The task is to find the pressure at which B2AsN (P-4m2) has a density of 4.934 g/cm³, to within 0.010 g/cm³. Calculations with r2SCAN, performed in GPAW, provide the answer. The setup permits calculations at 0, 3, 6 and 9 GPa, and no other values can be chosen.

The first run, at 9 GPa, gives 4.998 g/cm³. The value obtained so far is too high. Since pressure raises the density, the next run uses 3 GPa, which gives 4.869 g/cm³.

According to a straight line through the last two points, the target lies at roughly 6.0 GPa. At 6 GPa, the nearest available setting, the value is 4.934 g/cm³. This result lies within the tolerance of the target, and the search ends here.